This search determines the pressure that gives H4CSN2 (Pnma) an effective electron mass of 1.31 mₑ within 0.02 mₑ. Each run is an r2SCAN+D3(BJ) calculation in the unnamed plane-wave code. Only the following settings can be computed: 0, 2, 4, 6 and 8 GPa.

A first run at 0 GPa yields 1.45 mₑ. The first run used the setting at one end of the range. Its value was too high. Only settings on one side are left, so 4 GPa is next. It gives 1.23 mₑ. A straight line through the last two runs reaches the target at about 2.5 GPa. The nearest available setting is 2 GPa, which gives 1.32 mₑ. With this result the target of 1.31 mₑ is met within the tolerance, after three runs in total.